This search looks for the thickness of a film with (100) faces that gives RuTe2 (Pnnm) a work function of 4.542 eV, allowing 0.007 eV. All runs are done in VASP 6.6.1 with PBEsol. Structural relaxation was done in advance, with PBE. The available settings are restricted to 5.3, 8, 10.7 and 13.4 Å.

At 10.7 Å, the first calculation yields 4.568 eV. This is above the target. One run does not show which direction lowers the value, so a second run is made at 13.4 Å. It gives 4.546 eV. This meets the target of 4.542 eV within the tolerance, and the search is complete after two runs.